**Searching films that contain sulfur for a wanted electron affinity**

We look for a crystal with an electron affinity of 3.581 eV, within 0.050 eV. There are 11 films that contain sulfur to choose from. Each candidate is calculated on its own, with PBE in GPAW. Earlier calculations give the band gap of each candidate. The table lists them.

\begin{tabular}{lrrr}
\hline
candidate & crystal structure & film & band gap (eV) \\
\hline
BiSb3Te4S2(010) & Cm & 4.2 Å & 1.465 \\
PbS(110) & rock salt & 8.5 Å & 1.392 \\
MgMnS2(010) & Cm & 7.3 Å & 0.588 \\
CdBiS2Br(100) & C2/m & 19.9 Å & 0.756 \\
Sn2PbS3(10-10) & P-3m1 & 7.2 Å & 0.555 \\
HfPtSe2S2(110) & Imm2 & 5.3 Å & 0.265 \\
ZnS2(001) & Pa-3 & 9.0 Å & 1.312 \\
CsGaS2(001) & C2/c & 11.1 Å & 2.648 \\
LiScS2(11-20) & R-3m & 7.4 Å & 2.007 \\
ZnCdSeS(11-20) & R3m & 6.1 Å & 1.774 \\
Mg2SeS(11-20) & P3m1 & 12.5 Å & 2.999 \\
\hline
\end{tabular}

We use a trend from earlier results. In films that contain sulfur, a larger band gap usually comes with a smaller electron affinity.

The search begins with CsGaS2(001), which gives 2.591 eV.

This is too low. So we pick a crystal with a smaller band gap: PbS(110), with 1.392 eV. It gives 3.266 eV.

A straight line through the last two results puts the target at a band gap of about 0.806 eV. Of the crystals left, CdBiS2Br(100) comes nearest, with 0.756 eV. It gives 4.224 eV.

From the last two points, a straight line suggests a band gap near 1.183 eV. We take ZnS2(001), which has 1.312 eV. The result is 3.851 eV.

After four runs, no crystal was found. The results point to a band gap from 1.312 eV to 1.392 eV. None of the remaining candidates falls in this window. ZnS2(001) came closest, at 3.851 eV.